Out of 9 crystals that contain boron, which one has a minimum direct gap of 3.4 eV, within 0.1 eV? We calculate minimum direct gap one candidate at a time with r2SCAN+rVV10 in VASP 6.6.1. All structures had already been relaxed with PBE+D3(BJ) before these calculations.

For guidance, this is the known mean atomic mass of each candidate:

```
candidate        mean atomic mass (u)
AlB3P2N2 (Pmm2)                 18.67
InB5N6 (Amm2)                   21.08
Al2GaBN4 (Cm)                   23.82
GaBPN (P-6m2)                   31.38
AlB3N4 (Pmm2)                   14.43
AlB5As6 (P-62m)                 44.21
AlB5Sb3N3 (C2)                  40.69
AlB5As3N3 (C2)                  28.98
AlGa2B3N6 (P-6)                 23.57
```

So to pick the next candidate, we lean on what earlier results show for crystals that contain boron: those with a higher mean atomic mass mostly have a smaller minimum direct gap.

We begin with InB5N6 and get a minimum direct gap of 1.1 eV. Too low. Next is AlB3N4, whose mean atomic mass is lower at 14.43 u, and it gives 3.3 eV. So the search stops here: this crystal is the one, found after two runs.